The goal is a strain normal to the plane of −2.034 % for ZnCd3Se2S2 (R3m), give or take 0.200 %. The question is what biaxial strain in the (11-20) plane gets there. We use Stillinger-Weber calculations in LAMMPS 22 Jul 2025 to find out. Runs were possible at a fixed set of settings only. These were -3, -1.5, +1.5 and +3 %.

The first run is at −3 %. It gives 2.227 %. The current value is too high. Here the physics helps, since a crystal that is stretched in a plane usually gets thinner across it. The next setting is therefore −1.5 %. It gives 1.071 %. A straight line through the last two runs hits the target at about +2.5 %. The nearest available setting is +3 %. It gives −1.996 %. That meets the target of −2.034 %, so the search is over.